We want the share of P replaced by N at which BP (zinc blende) has a Young's modulus of 370.3 GPa, give or take 30.0 GPa. The runs below use PBEsol in VASP. For this one, runs can be done at 0, 33.3, 66.7 and 100 % and nowhere in between.

The first run, at 66.7 %, gives 576.7 GPa. Too high, but a single run doesn't show the trend. A second run at 100 % gives 873.4 GPa. The linear estimate through the last two runs is about 44 %. Running the nearest setting, 33.3 %, gives 436.6 GPa. Moving on in the same direction, to 0 %, gives 371.1 GPa. That meets the target within the tolerance, and the search ends here.